# Value of the strain along [11-20] under uniaxial stress for a chosen volume per atom in ScZnInO4 (R3m)

The volume per atom of ScZnInO4 (R3m) should reach 12.476 Å³, within 0.004 Å³. The strain along [11-20] under uniaxial stress needed for this is found from r2SCAN+rVV10 calculations in the unnamed plane-wave code. Calculations are available only at the following settings: -2.4, -1.6, -0.8 and 0 %.

The search begins at 0 %, with a result of 12.502 Å³.
The result is too high, and because stretching a crystal usually gives it more volume, the next setting is -0.8 %. It yields 12.477 Å³.
The target of 12.476 Å³ is thus met within the tolerance, and the search stops here.